The question in this part is which of 13 crystals of four elements has a shear modulus of 89.47 GPa, within 5.00 GPa, where the shear modulus is calculated for one candidate at a time with PET-MAD-S 1.6 in UPET 0.3.1.

The volume per atom of each candidate is already known from earlier calculations and is listed in the table below.

```
candidate   structure  volume per atom (Å³)
SiGe4SnN8         I-4                  11.6
ZrHf4CN4          R3m                  11.9
NbPtIrRu         P4mm                  15.2
Cd5HgTe3S3       P3m1                  30.2
KLaAl2Ge2        Pmm2                  25.1
ScGa4In3N8         P1                  13.2
W2MoS6O3         Cmmm                  22.3
ZrHfTiN3         P3m1                  11.1
TaNbVC3         P-3m1                  10.5
Bi2SeSI2       Pmc2_1                  33.9
Rb2CdPbF6      P4/mmm                  19.7
Ta3WMo4N4        P4mm                  12.3
ZnSnSeS        P4/mmm                  21.7
```

Previous results for crystals of four elements reveal a tendency for a larger volume per atom to accompany a lower shear modulus, and the candidates were chosen with this in mind. The first candidate is Cd5HgTe3S3, whose shear modulus comes out as 12.06 GPa. Since the result is too low, I chose a crystal with a smaller volume per atom next, namely Rb2CdPbF6 (19.7 Å³), and it gives 17.93 GPa. This is too low, so the next candidate should have a smaller volume per atom: TaNbVC3, with a volume per atom of 10.5 Å³, which gives 156.33 GPa. Drawing a straight line through the last two results, the target would be reached at a volume per atom of about 14.9 Å³, so the nearest remaining candidate, NbPtIrRu (15.2 Å³), was calculated next and gives 86.10 GPa. This is close enough to the target of 89.47 GPa, so this crystal is the one that was sought, found after four runs.